At which share of Zn replaced by Mg does the lattice parameter a of Zn4SeS3 (Pmm2) reach 3.94 Å, within 0.01 Å? This is answered with r2SCAN calculations in VASP 6.6.1. The available settings are 0, 25, 50 and 75 %. Runs at other values are not possible.

At 0 % the result is 3.85 Å. Next run: 25 %, which gives 3.90 Å. It was chosen because the first run used a setting at one end of the range and gave too low a value, so all remaining candidates lie on one side.

Drawing a straight line through the last two points puts the target near 45 %. We run at 50 %, the closest setting, and get 3.94 Å. Since this lies within the tolerance, the setting is accepted and the search ends.